Target: a mean nearest-neighbour distance of 2.081 Å (tolerance 0.001 Å) for TiCrC2 (R-3m), adjusted through the biaxial strain in the (0001) plane. Method: PET-MAD-S 1.6, UPET 0.3.1. The computed settings are restricted to -1.6, -0.8, 0, +0.8 and +1.6 %.

The initial calculation at 0 % yields 2.074 Å.

The value obtained so far is too low, and stretching a crystal usually moves its atoms apart. The search therefore moved to +0.8 %, where the result is 2.081 Å.

With 2.081 Å at +0.8 %, the target of 2.081 Å is reached. The search took two runs.